### Which of the crystals that contain nickel has the wanted formation energy

We look for a crystal with a formation energy of -0.9864 eV/atom, allowing 0.0300 eV/atom. There are 14 candidates, all crystals that contain nickel. The calculations use PBEsol in GPAW 26.7.0, one candidate at a time.

Earlier calculations provide the volume per atom. The table shows it for each candidate.

```
candidate      structure  volume per atom (Å³)
Ni2PdSn          Heusler                13.561
Al2Co3Ni3          P-6m2                11.022
NiSi2          CdI2 type                12.461
Ti2NiIrSi2        Pmn2_1                13.629
ZrNi3         Cu3Au type                12.624
InNi4Ge            P-6m2                12.439
TiVNiGe           Pmn2_1                13.399
MnNiPdGe           F-43m                13.148
NiIrSiGe          Pmn2_1                13.788
NiB                 Cmcm                 7.859
LuNiP       half-Heusler                16.183
NiCuPdSn            Pmm2                14.048
CoNiSi3Ge            R3m                13.277
LaGaNi4            P-6m2                14.487
```

We choose by volume per atom. For crystals that contain nickel, a larger volume per atom has mostly gone with a lower formation energy.

NiSi2 is calculated first. Its formation energy is -0.2241 eV/atom. The value is too high. A larger volume per atom should help, so we try LuNiP (16.183 Å³). It gives -0.9925 eV/atom. This is the crystal we were looking for.